Calculations with PBE+D3(BJ) in VASP 6.6.1 are made for one candidate at a time, to find which of 13 crystals that contain arsenic has a density of 5.5 g/cm³ within 0.2 g/cm³. Values of the mean atomic mass are known for all candidates and are summarised below.

```
candidate           mean atomic mass (u)
BiSb2AsTe5Se (Cm)                    124
GaSb2AsP2 (Cm)                        75
Ga4As3P (P-43m)                       67
AgBiAsI (R3m)                        130
Al2B2SbAsN2 (Pmm2)                    38
IrAsI (P3m1)                         131
VSbAs2Br2 (P-6m2)                     80
Al2SbAs (R3m)                         63
VAsF (P3m1)                           48
ScB2As3 (P-3m1)                       49
AlGaB2As2N2 (Pmm2)                    37
InB2As3 (P-3m1)                       60
Al2SbAs (Pmc2_1)                      63
```

Among crystals that contain arsenic, a higher density is mostly seen where the mean atomic mass is higher, according to earlier results. This guides the selection.

For Ga4As3P, taken first, the density is found to be 5.0 g/cm³. The value lies below the target. The next candidate, VSbAs2Br2, has a higher mean atomic mass (80 u) and yields 5.5 g/cm³. The target value of 5.5 g/cm³ is reached with this crystal, after two runs in total.